# Finding the strain along [001] under uniaxial stress for a target Fermi velocity in ScAg (CsCl type)

The task is to find the strain along [001] under uniaxial stress that gives ScAg (CsCl type) a Fermi velocity of 5.21 ×10⁵ m/s. The result may differ from the target by 0.01 ×10⁵ m/s. Each run uses r2SCAN in the unnamed plane-wave code. Runs can be carried out at 0, +1, +2 and +3 % and at no other settings.

The first run is at 0 %. It gives 5.25 ×10⁵ m/s. With the starting setting at the edge of what is available and its result above the target, the search can only proceed in one direction. It moves to +2 %, where the calculation returns 5.16 ×10⁵ m/s. A straight line through the last two runs reaches the target at about +0.9 %. The nearest available setting is +1 %. It gives 5.22 ×10⁵ m/s. This value is close enough to 5.21 ×10⁵ m/s. The search ends after three runs.